Selecting one of the crystals of space group F-43m by its band gap

The question is which of 10 crystals of space group F-43m has a band gap of 2.506 eV, within 0.200 eV. I calculate the band gap with r2SCAN in VASP 6.6.1, one candidate at a time. Structural relaxation was done separately, with PBE, before the calculations reported here.

I start from the mean atomic mass, which is available for all candidates:

```
candidate    mean atomic mass (u)
Cu2AgSn                     88.42
SnTeS                       92.79
AlNiCuPt                    86.08
CaZrRuPbO6                  53.56
CsRbTiCl6                   53.22
BaSrFeBiSe6                 96.36
MgZnRh4O8                   44.95
RbIO4                       46.06
GeCO4                       24.77
CsRbHfCl6                   67.73
```

Earlier results for crystals of space group F-43m show that those with a higher mean atomic mass mostly have a smaller band gap. This relation guides the choice among the candidates.

The first candidate is AlNiCuPt, with a band gap of 0.000 eV. Since the result is below the target, I picked a crystal with a lower mean atomic mass: CsRbTiCl6, at 53.22 u. It gives 2.521 eV. That is within tolerance of the target, so this is the crystal the search was for.